The question is at which biaxial strain in the (001) plane the density of TiAlPt2 (P4/mmm) reaches 13.189 g/cm³, within 0.020 g/cm³. Calculations with rev-vdW-DF2 in VASP answer it. The permitted settings are -3, -2, -1 and 0 %. Runs at other settings are not possible.

A first calculation at 0 % yields 13.005 g/cm³. The value so far is too low. It is known that stretching a crystal usually lowers its density. The next setting is chosen on the side this points to. That setting is -1 %. It gives 13.091 g/cm³. Drawing a straight line through the last two results gives about -2.1 %. The closest setting available is -2 %. It yields 13.199 g/cm³. This is close enough to the target. No further runs are needed.

Every run is listed in the table that follows. The rows keep the order in which the runs were made.

| strain (%) | density (g/cm³) |
|---|---|
| 0 | 13.005 |
| -1 | 13.091 |
| -2 | 13.199 |